**A screen of crystals of space group Cm that contain sulfur for a chosen band gap**

Among 12 crystals of space group Cm that contain sulfur, we looked for one with a band gap of 0.848 eV, within 0.050 eV. The band gap was calculated with PW91 in GPAW, candidate by candidate. Before these calculations, the structures were relaxed with PBE. The table below lists the known mean atomic mass of each candidate.

```
candidate	mean atomic mass (u)
VGaSb4S10	58.0
Pt2Pb3SeS4	121.9
Zn2Cd2HgS5	71.6
Ga4Se2SI	74.5
ZnCd3S4	66.4
Hg2TeS	140.2
Cd2TeS	96.1
Mg2TeS	52.1
Ge2SnTe2S	91.9
In4Se2SI	97.0
Zn2Cd2HgSe3S2	85.7
Zn6TeSO4	51.3
```

We relied on a trend seen in crystals of space group Cm that contain sulfur. Where the mean atomic mass was higher, the band gap was mostly smaller. The next candidate was picked on that basis.

1. First came Cd2TeS. Its band gap was 0.412 eV.
2. That was too low. So a crystal with a lower mean atomic mass came next: Ga4Se2SI, with 74.5 u. It gave 0.000 eV.
3. Ga4Se2SI moved the result away from the target, contrary to the rule. Other things besides mean atomic mass mattered. The search went on. To raise the value, Zn6TeSO4 was calculated next, its mean atomic mass being 51.3 u and thus lower. The result was 0.918 eV.
4. Fitting a straight line to the last two results gave a mean atomic mass of about 53.1 u. The next run was on Mg2TeS, with 52.1 u. The value was 1.806 eV.
5. The result for Mg2TeS moved away from the target. This went against the rule of thumb. So mean atomic mass was not all that counted. The search went on. A higher mean atomic mass should bring the value down, so Zn2Cd2HgS5 is chosen, with 71.6 u. Its result is 0.857 eV.

This was the crystal we were looking for. The search stopped.